The pressure at which MgZrTiO5 (Cmc2_1) reaches the wanted energy of the first bright exciton

The aim was an energy of the first bright exciton of 4.106 eV for MgZrTiO5 (Cmc2_1), within 0.007 eV, by adjusting the pressure. All runs were HSE06+BSE calculations in VASP 6.6.1. For the geometries, I used structures that had been relaxed with r2SCAN beforehand. The calculations can only be run at 0, 2, 4 and 8 GPa.

To begin with I did a run at 4 GPa and got 4.141 eV. Too high, then, though from one point there's no telling which way to go. I therefore did a second run at 0 GPa, which came out at 4.068 eV. Fitting a straight line to the last two runs points to about 2.1 GPa. The run at 2 GPa, as close to that as the settings allow, gave 4.105 eV. That falls within the tolerance, so no further runs were needed.